## Finding the share of Sn replaced by Ge that gives SnTe (rock salt) a chosen mean nearest-neighbour distance

At which share of Sn replaced by Ge does the mean nearest-neighbour distance of SnTe (rock salt) reach 2.99 Å, within 0.01 Å? This section answers the question with PET-MAD-S 1.6 calculations in UPET. Calculations are available at 0, 25, 50, 75 and 100 % and at no other settings.

A first calculation at 50 % yields 3.10 Å. The result lies too high. One point alone does not show the trend, so we add a run at 25 %, which yields 3.15 Å.

Since the last step went the wrong way, the next run is at 75 %, on the other side. The result is 3.04 Å. Following a straight line through the last two points, the target should lie near 98 %. So the next run is at 100 %, the closest setting, and gives 2.99 Å. With this result close enough to 2.99 Å, the search ends after four runs.

The runs discussed above are gathered in the following table, listed in the order they were carried out.

| share replaced (%) | mean nearest-neighbour distance (Å) |
|---|---|
| 50 | 3.10 |
| 25 | 3.15 |
| 75 | 3.04 |
| 100 | 2.99 |